For SiC (zinc blende), the transverse strain is to be brought to −0.242 %, within 0.040 %, by choice of strain along [110] under uniaxial stress. Each run is a calculation with EDIP in LAMMPS. Only the following settings are available for calculation: -2, -1, +1 and +2 %.

The first run, at −1 %, gives 0.222 %.

With the value too high, the next setting is chosen on the side indicated by physics: a crystal that is stretched in one direction usually shrinks across it. This gives +1 %, with the result −0.219 %. The tolerance is met, so no further run is needed.